Finding the right strain along [001] under uniaxial stress for the density of Ga5Sb2AsP2 (Cm)

In this part we want to find the strain along [001] under uniaxial stress at which the density of Ga5Sb2AsP2 (Cm) reaches 4.946 g/cm³, within 0.005 g/cm³. To answer this we ran calculations with SevenNet-0 in SevenNet 0.13.0. The runs were limited to -4.5, -3, -1.5 and 0 %, so no other settings were available to us.

The first run, at −4.5 %, gives 5.037 g/cm³. Our current value is too high. From physics we expect that stretching a crystal usually lowers its density. Following that, we chose −1.5 %, and it gave 4.976 g/cm³.

From a straight line through the last two runs we expect the target at about 0.0 %. The nearest setting is 0 %, giving 4.946 g/cm³. The result at 0 %, 4.946 g/cm³, is within the tolerance, so 0 % is our answer. The search took three runs.